# Crystals of space group R3: search for a crystal with the required lattice parameter a

Calculations with PET-OMAD-S+D3(BJ) in UPET 0.3.1 were run one candidate at a time to find which of 10 crystals of space group R3 gives a lattice parameter a of 6.7791 Å within 0.0500 Å.

The mean atomic mass was known for each candidate in advance:

| candidate | mean atomic mass (u) |
|---|---|
| Li2VBiO6 | 36.98 |
| Li2BiAsO6 | 39.38 |
| Li2NbBiO6 | 41.18 |
| Al3GaO6 | 24.67 |
| MgCdSn2O6 | 47.01 |
| Al4GaInN6 | 31.38 |
| Co4Si3Ge | 49.08 |
| AlGa5As4P2 | 61.44 |
| Li2BiPO6 | 34.98 |
| Li2BiSbO6 | 44.06 |

Earlier results for crystals of space group R3 showed that those with a higher mean atomic mass mostly had a larger lattice parameter a. This trend was used to choose the next candidate.

MgCdSn2O6 was calculated first. Its lattice parameter a came out at 5.3697 Å.

Since the value fell short of the target, AlGa5As4P2 was chosen for its higher mean atomic mass of 61.44 u. The result was 6.7542 Å.

This crystal fulfilled the target, 6.7791 Å, and the search ended after two runs.